One candidate at a time, SevenNet-l3i5 calculations in SevenNet give the Young's modulus of 12 crystals of four elements, until one reaches 98.0 GPa within 7.0 GPa. The table lists the mean nearest-neighbour distance of the candidates, taken from earlier calculations.

```json
[
  {"candidate": "ZrSi2SnO8", "structure": "Immm", "mean nearest-neighbour distance (Å)": 1.8585},
  {"candidate": "Fe2Ni8PdPt", "structure": "Pm", "mean nearest-neighbour distance (Å)": 2.4649},
  {"candidate": "ZrSi2PbO8", "structure": "Pmmm", "mean nearest-neighbour distance (Å)": 1.9014},
  {"candidate": "Cs4PtIrF12", "structure": "P-3m1", "mean nearest-neighbour distance (Å)": 2.2491},
  {"candidate": "CuAgSi4P6", "structure": "Cm", "mean nearest-neighbour distance (Å)": 2.2595},
  {"candidate": "NiPd3Ir2Si3", "structure": "Pm", "mean nearest-neighbour distance (Å)": 2.3896},
  {"candidate": "Ba6SiGeO10", "structure": "I-42m", "mean nearest-neighbour distance (Å)": 2.1653},
  {"candidate": "Lu2Zn4CoPb4", "structure": "Pmm2", "mean nearest-neighbour distance (Å)": 2.8660},
  {"candidate": "La2MgGeO6", "structure": "P4/mmm", "mean nearest-neighbour distance (Å)": 2.0574},
  {"candidate": "MnAl4NiRh2", "structure": "Cmmm", "mean nearest-neighbour distance (Å)": 2.5600},
  {"candidate": "Sc4Se2SO3", "structure": "C2", "mean nearest-neighbour distance (Å)": 2.2612},
  {"candidate": "KLaZr2O6", "structure": "Pmm2", "mean nearest-neighbour distance (Å)": 2.1976}
]
```

In crystals of four elements, earlier results link a larger mean nearest-neighbour distance mostly to a lower Young's modulus. This trend guides which candidate comes next.

The search begins with La2MgGeO6, at 230.0 GPa. The value is above the target. A candidate with a larger mean nearest-neighbour distance, Fe2Ni8PdPt at 2.4649 Å, gives 187.2 GPa. This is too high, so a crystal with a larger mean nearest-neighbour distance is next: Lu2Zn4CoPb4, at 2.8660 Å. It gives 47.7 GPa. To raise the result, MnAl4NiRh2 is chosen for its smaller mean nearest-neighbour distance of 2.5600 Å. It gives 139.5 GPa. The search closes without a hit. Its rule and the data so far call for a mean nearest-neighbour distance in the range 2.5600 Å to 2.8660 Å to reach 98.0 GPa. No untried candidate lies in that range. The best result, from four runs, was 139.5 GPa for MnAl4NiRh2.